At which biaxial strain in the (0001) plane does the Fermi velocity of TiAl (WC type) reach 3.33 ×10⁵ m/s, within 0.01 ×10⁵ m/s? Calculations with r2SCAN in Quantum ESPRESSO are used to answer this question. The crystal structures used here had previously been relaxed with PBEsol. Calculations are available only at the following settings: -3, -2, -1 and 0 %.

Starting at −2 % gives a value of 3.45 ×10⁵ m/s. This is too high, and a single run does not show which way to go, so a second run is made at −3 %. It gives 3.54 ×10⁵ m/s.

Drawing a straight line through the last two points places the target near −0.7 %. The run is made at −1 %, the nearest possible setting, and returns 3.37 ×10⁵ m/s. Direction correct, distance too short: the next run goes on to 0 % and gives 3.32 ×10⁵ m/s. The result falls within the tolerance, which concludes the search.